We ask which of 10 crystals of space group I-4m2 has an effective electron mass of 0.062 mₑ, within 0.007 mₑ. We compute the effective electron mass for one candidate at a time with WC in SIESTA.

Previous calculations provide the minimum direct gap for all candidates. The table below collects them.

```
candidate,minimum direct gap (eV)
MgZn2SeS2,2.0
HfGeO4,2.9
In5AsP4,0.4
CaMgNF,0.9
Cd5Se4S,0.7
MgCd2SeS2,1.4
Mg5Se4S,2.6
Zn5Se4S,1.4
Be2HgTe2Se,0.8
CaMgNCl,1.4
```

Earlier results for crystals of space group I-4m2 show that a larger minimum direct gap mostly goes with a larger effective electron mass. This trend guides the choice of candidates.

1. Our first candidate, CaMgNF, yields 0.247 mₑ.
2. This exceeds the target. The next candidate has a smaller minimum direct gap. We choose In5AsP4, with 0.4 eV, which yields 0.032 mₑ.
3. We draw a straight line through the last two results. It places the target near a minimum direct gap of 0.5 eV. The nearest remaining candidate, Cd5Se4S at 0.7 eV, gives 0.064 mₑ.

With this result inside the tolerance, the search identifies this crystal and stops.